## Finding the share of S replaced by O that gives KYS2 (R-3m) the wanted lattice parameter c

At which share of S replaced by O does the lattice parameter c of KYS2 (R-3m) come to 21.818 Å, within 0.010 Å? We answer this with PBEsol calculations in CP2K 2026.2. The settings we can compute are limited to 0, 25, 50, 75 and 100 %.

We start at 100 %, which gives 18.495 Å.

A first run at the outermost setting gave a value that was too low. The only way to go from there is toward the other end, so we tried 75 % next and got 20.061 Å.

The linear estimate from the last two runs is about 47 %. The nearest setting we can use is 50 %, and it gives 21.732 Å.

The last step helped but did not go far enough, so we move on to 25 %. The result there is 21.794 Å.

We are getting closer but have not reached the target yet, so we continue to 0 %, which gives 21.825 Å.

That is within the tolerance, so the search stops here.

To hit 21.818 Å exactly, interpolation between the runs points to about 5.6 %.